## Finding the share of Mg replaced by Cd that gives MgCl2 (CdI2 type) a chosen Poisson's ratio

We want the share of Mg replaced by Cd at which MgCl2 (CdI2 type) has a Poisson's ratio of 0.296. A deviation of up to 0.002 is acceptable. The calculations use PBE+D3(BJ) in Quantum ESPRESSO 7.5. Only the settings 0, 33.3, 66.7 and 100 % are open to us.

We begin at 66.7 %. The result is 0.287. We are below the target. To learn the direction, a second run is needed. At 33.3 % it gives 0.275. A straight line through the last two runs reaches the target at about 92 %. The nearest available setting is 100 %. It gives 0.295. The result is close enough to 0.296. The search is complete after three runs.